Which pressure gives TiAl3CuPt (Amm2) a mean nearest-neighbour distance of 2.6698 Å, to within 0.0020 Å? Calculations with r2SCAN in VASP 6.6.1 are used to find out. Consider only 0, 1.5, 3 and 6 GPa, since runs at any other setting are not possible here.

The run at 6 GPa returns 2.6473 Å. With the value too low, the next setting is chosen on the side indicated by the fact that pressure usually brings the atoms closer together. This is 3 GPa, and the result is 2.6630 Å.

A straight line through the last two runs reaches the target at about 1.7 GPa. The nearest available setting is 1.5 GPa, which gives 2.6708 Å. This meets the target of 2.6698 Å within the tolerance. The search ends after three runs.